Which of the crystals that contain scandium reaches the wanted longitudinal speed of sound

Target: a longitudinal speed of sound of 4.12 km/s ± 0.20 km/s, among 11 crystals that contain scandium. Each longitudinal speed of sound is calculated individually with PET-OMat-S in UPET 0.3.1. Known values of the mean atomic mass for the candidates:

| candidate | structure | mean atomic mass (u) |
|---|---|---|
| ScGa2InB4N8 | C2 | 28 |
| Sc3GaInN5 | Cm | 39 |
| Li2ScGaO4 | C2/m | 24 |
| CaScTlN2 | R3m | 63 |
| Sc4AlN5 | C2/m | 28 |
| ScTlSe2 | R-3m | 102 |
| Sc3InB | Pm-3m | 52 |
| Sc3SnC | Pm-3m | 53 |
| ScFe2RuO6 | R3 | 35 |
| Rb2KScF6 | Fm-3m | 37 |
| ScZrHf2 | Pmm2 | 123 |

In earlier results for crystals that contain scandium, the longitudinal speed of sound is mostly lower where the mean atomic mass is higher. The search relies on this within these crystals.

Starting with Sc4AlN5, we obtain a longitudinal speed of sound of 9.66 km/s.

Too high. The next candidate, ScZrHf2, has a higher mean atomic mass of 123 u and gives 4.23 km/s.

The search therefore ends here, with this crystal as the one sought.